Biaxial strain in the (0001) plane as a control parameter for the volume per atom of GaGe2SbTe5 (P3m1)

For GaGe2SbTe5 (P3m1), the biaxial strain in the (0001) plane is varied until the volume per atom comes within 0.040 Å³ of 28.715 Å³, with each setting calculated in VASP at the rev-vdW-DF2 level. Calculations can be performed only at 0, +1, +2 and +3 %.

A first calculation at 0 % yields 28.394 Å³.
Because stretching a crystal usually gives it more volume and the current value is too low, +2 % is chosen for the next run. It yields 28.828 Å³.
Between 0 % and +2 %, where the target is known to lie, a run at +1 % is made and gives 28.626 Å³.
Neither +1 % nor +2 % gives a result within the tolerance, although the target of 28.715 Å³ lies between their results and no setting exists between them. The nearest result is 28.626 Å³, obtained for +1 %. By straight-line interpolation, the target would be reached at about +1.4 %.